Strain along [001] under uniaxial stress and the transverse strain of Sc2Ga5InN8 (P-42m)

Calculations with PET-OMAD-S in UPET are used to identify the strain along [001] under uniaxial stress that brings the transverse strain of Sc2Ga5InN8 (P-42m) to −0.8 %, within 0.1 %. For this purpose, computations are limited to the values -2, -1, +1 and +2 %.

The search begins at −2 %, where the result is 0.8 %.

The result so far is too high. The relation that a crystal that is stretched in one direction usually shrinks across it determines the side on which the search continues, and the calculation at +1 % yields −0.4 %.

A straight line fitted to the last two values meets the target at approximately +2.0 %. The run at +2 %, the setting closest to this estimate, returns −0.8 %.

The result is therefore close enough to the target of −0.8 %, and the search ends after three runs.